Target: effective electron mass of 1.1 mₑ (tolerance 0.1 mₑ). Candidates: 10 single layers. Method: r2SCAN, VASP, one candidate per run. Values of the band gap, known from earlier calculations, are:

| candidate | band gap (eV) |
|---|---|
| Sb2AsPO8 | 4.2 |
| ZnMoTeO6 | 3.4 |
| Sb2AsPS8 | 1.2 |
| Sb2AsPSe8 | 0.7 |
| In2BrCl | 2.8 |
| Pb4TeSeS2 | 1.6 |
| ZnSiCl6 | 4.4 |
| Bi2Sb2Te3Se3 | 0.6 |
| Mg2IBr3 | 4.2 |
| WMo3Se2S6 | 1.7 |

Trend used for selection, valid for single layers: a larger band gap usually goes with a larger effective electron mass, according to earlier results.

The first candidate is ZnSiCl6. Its effective electron mass is 2.6 mₑ. Since the value is above the target, Sb2AsPS8 is chosen for its smaller band gap (1.2 eV). Result: 0.6 mₑ. Linear estimate from the last two results: band gap ≈ 2.0 eV. Nearest remaining candidate: WMo3Se2S6 (1.7 eV), result 0.4 mₑ. WMo3Se2S6 does not follow the rule of thumb: its result lies further from the target. Band gap alone does not determine the outcome. Since the value is below the target, ZnMoTeO6 is chosen for its larger band gap (3.4 eV). Result: 1.0 mₑ. This is the crystal being searched for, and the search ends.